Task: find the pressure at which the lattice parameter c of HfVSi4 (Amm2) reaches 13.326 Å, within 0.040 Å. Calculations use PBE in the unnamed plane-wave code. Only 0, 5, 10 and 20 GPa are available as settings for the runs.

A first run at 20 GPa gives a value of 12.969 Å.

The result so far is too low, and pressure usually shortens the lattice parameters. On that basis the search continues with 10 GPa, which returns 13.316 Å.

That meets the target of 13.326 Å within the set tolerance, so no further runs are needed.